Find one of 10 crystals of space group C2/m that contain oxygen whose longitudinal speed of sound is 7.35 km/s, within 0.10 km/s. You compute the candidates one after another using MACE-MPA-0 in MACE 0.3.16.

For each candidate you already know the mean atomic mass, as listed here.

| candidate | mean atomic mass (u) |
|---|---|
| InAg7O4 | 77.8 |
| Ca10ZnCdO12 | 32.1 |
| LiLa3Au2O6 | 76.1 |
| Mg8ZnCdO10 | 26.6 |
| TiRu3O8 | 39.9 |
| V3IrO8 | 39.4 |
| MgHfO3 | 50.2 |
| MgCdSe2O8 | 35.2 |
| La2AlNiO6 | 45.9 |
| ZnSnO2 | 54.0 |

We pick candidates with a simple rule that holds for crystals of space group C2/m that contain oxygen: a higher mean atomic mass usually comes with a lower longitudinal speed of sound.

1. The first candidate is InAg7O4, and its longitudinal speed of sound comes out as 2.53 km/s.
2. The result lies below the target. You move to a lower mean atomic mass and pick Ca10ZnCdO12 (32.1 u), which yields 6.94 km/s.
3. A linear estimate from the last two results points to a mean atomic mass near 27.9 u. The closest remaining candidate is Mg8ZnCdO10 (26.6 u), which yields 7.86 km/s.

None of the untried candidates has a mean atomic mass between 26.6 u and 32.1 u, the range that the results and the search rule point to. The search therefore ends without a match after three runs. The closest value comes from Ca10ZnCdO12: 6.94 km/s.